The question here: at what thickness of a film with (111) faces does the net spin moment per atom of Fe (bcc) reach 2.268 μB, within 0.010 μB? We answer it with PBEsol calculations in GPAW 26.7.0 with local orbitals. Only the settings 4, 5.6, 7.2 and 8.9 Å can actually be computed here.

At 4 Å, the first result is 2.515 μB. We started at the edge of the range and landed too high. From here the search can only go one way, so we try 5.6 Å. This gives 2.341 μB. The direction was right, but we are not there yet. At 8.9 Å, further on, we get 2.237 μB. Since 5.6 Å and 8.9 Å bracket the target, the next run is at 7.2 Å, between them, and gives 2.266 μB. That is within the tolerance, so the search ends here after four runs.